**Matching a desired formation energy within crystals that contain germanium**

Among 12 crystals that contain germanium, the one with a formation energy of -2.03 eV/atom, within 0.09 eV/atom, was sought. The formation energy was calculated for one candidate at a time with PBEsol in VASP 6.6.1. Earlier calculations have provided the volume per atom for each candidate. These values are given below.

```
candidate     structure  volume per atom (Å³)
Ti2GeSnO8          Cmm2                10.596
TiCu4GeS6            Cm                17.978
Mg2GeSnO6            Cm                11.826
GeSn4Te3S2         I4mm                27.428
In2GeSnO6            R3                12.816
ScTaGe2O6        P4/mmm                12.677
CdCu2GeSe2S2         C2                20.958
Hf3Ti2Ge3      P6_3/mcm                17.174
Ge4SeS7             R3m                19.514
Si3Ge3Sn2          P3m1                24.378
GeSn4C3           P-4m2                18.582
TiTaGe2            Pmm2                16.062
```

For crystals that contain germanium, earlier results indicate that the formation energy is mostly higher where the volume per atom is larger. This was taken into account when the candidates were chosen. For Si3Ge3Sn2, the first candidate, the calculation gave 0.10 eV/atom. Too high a result led to the choice of a crystal with a smaller volume per atom, namely In2GeSnO6 (12.816 Å³), which yielded -1.53 eV/atom. As the value exceeded the target, Ti2GeSnO8, whose volume per atom is smaller at 10.596 Å³, was calculated next and gave -2.42 eV/atom. A straight line through the last two results indicates a volume per atom near 11.569 Å³. Among those left, Mg2GeSnO6 (11.826 Å³) is nearest and gave -2.06 eV/atom. This crystal is thus the one that was looked for, and no further candidates were calculated.